**Finding the biaxial strain in the (0001) plane that gives WMo3S8 (P-6m2) the wanted mean nearest-neighbour distance**

The aim of this search is the biaxial strain in the (0001) plane that brings the mean nearest-neighbour distance of WMo3S8 (P-6m2) to 2.406 Å within 0.001 Å. All runs use PET-OMat-S+D3(BJ) in UPET 0.3.1. For this question I am limited to the settings -1, 0, +1 and +2 %, and I cannot place runs between them.

I started at 0 %, which gives 2.400 Å.

The value so far was too low. Since stretching a crystal usually moves its atoms apart, I moved to +1 %, on the side this points to, and obtained 2.406 Å.

Since this is within the tolerance, no further runs were needed.